At what strain along [1-100] under uniaxial stress does the volume per atom of NaCrO2 (R-3m) reach 10.049 Å³, within 0.008 Å³? Calculations with PBEsol in VASP answer this question. Calculations can be run only at the settings -3, -2, -1 and 0 %.

At 0 %, the calculation yields 10.151 Å³. The current value is too high. Since stretching a crystal usually gives it more volume, the setting should move accordingly. The next run uses -2 %. Its value is 10.044 Å³. The result falls within the tolerance around the target. The search is complete after two runs.